Target: maximum atomic spin moment of Sr3Fe2CuO6 (P4/mmm) equal to 2.465 μB, tolerance 0.020 μB. Variable: biaxial strain in the (001) plane. Method: PBEsol. Program: VASP 6.6.1. Runs are available only at the following settings: -1.6, -0.8, 0, +0.8 and +1.6 %.

First run: setting 0 %, result 2.693 μB. The value is too high, and the direction of change is not yet known. A second run at -1.6 % gives 2.461 μB.

The search is terminated: the tolerance is satisfied after two runs. The exact target value of 2.465 μB lies at about -1.572 %, according to interpolation between runs.